Setting the density of Y4P2Se3 (P-43m) by varying the share of Se replaced by S

We search for the share of Se replaced by S at which the density of Y4P2Se3 (P-43m) equals 3.214 g/cm³ within 0.030 g/cm³, using PBE in Quantum ESPRESSO 7.5. Runs can only be done at 0, 33.3, 66.7 and 100 %. Nothing in between is available.

We start at 0 % and obtain 3.747 g/cm³. With the first run at an extreme setting giving too high a value, there was only one way to go, and 66.7 % was run next, giving 3.411 g/cm³. Right direction, but too short a step. The run at 100 %, further on, yields 3.204 g/cm³. That is close enough to the target of 3.214 g/cm³, so the search stops here after three runs. Between the runs, interpolation gives about 98.4 % as the point of exactly 3.214 g/cm³.